Screening crystals that contain scandium by minimum direct gap

We search 13 crystals that contain scandium for a minimum direct gap of 1.8 eV, within 0.1 eV, using PBE calculations in Quantum ESPRESSO, one candidate after another.

Before starting, look at the formation energy of the candidates, which earlier calculations provide:

<table>
<tr><th>candidate</th><th>formation energy (eV/atom)</th></tr>
<tr><td>ScInCdO4 (R3m)</td><td>-2.0554</td></tr>
<tr><td>Sr2ScTaO6 (C2/m)</td><td>-3.1944</td></tr>
<tr><td>Sc2AlCu3O6 (C2/m)</td><td>-2.2322</td></tr>
<tr><td>ScGa2In3N6 (P3m1)</td><td>-0.3241</td></tr>
<tr><td>Sc3Zn2InO8 (Cm)</td><td>-2.4985</td></tr>
<tr><td>Y2ScAlO6 (P-6m2)</td><td>-3.3860</td></tr>
<tr><td>YScAlN3 (I4mm)</td><td>-1.3826</td></tr>
<tr><td>KScTi2O6 (Amm2)</td><td>-2.8818</td></tr>
<tr><td>Y6ScInN8 (P2/m)</td><td>-1.4732</td></tr>
<tr><td>BaSc2SnO6 (R32)</td><td>-2.6358</td></tr>
<tr><td>ScAlInN3 (I4mm)</td><td>-0.7834</td></tr>
<tr><td>Sc2HfGeO7 (Cmc2_1)</td><td>-2.8113</td></tr>
<tr><td>Sc6GaN7 (R-3m)</td><td>-1.6395</td></tr>
</table>

For crystals that contain scandium, the formation energy and the minimum direct gap mostly move in opposite directions in earlier results, with a higher formation energy going with a smaller minimum direct gap. The choice below follows this.

As a first candidate, ScAlInN3 gives 1.0 eV. Since the result is too low, we pick a crystal with a lower formation energy, namely Y6ScInN8 (-1.4732 eV/atom), and get 0.5 eV. Contrary to the rule of thumb, the result for Y6ScInN8 lies further from the target, which shows that formation energy is not all that matters. We carry on. With the value below the target, BaSc2SnO6 is chosen for its lower formation energy of -2.6358 eV/atom. It yields 1.3 eV. A straight line through the last two results puts the target at a formation energy of about -3.3624 eV/atom. Among the candidates left, Y2ScAlO6 comes nearest (-3.3860 eV/atom), and it gives 3.1 eV. Taking a straight line through the last two points, the target falls at a formation energy of about -2.8442 eV/atom. Nearest among the rest is Sc2HfGeO7 at -2.8113 eV/atom, giving 1.8 eV. This crystal matches the target of 1.8 eV within the tolerance, so it is the one we were looking for.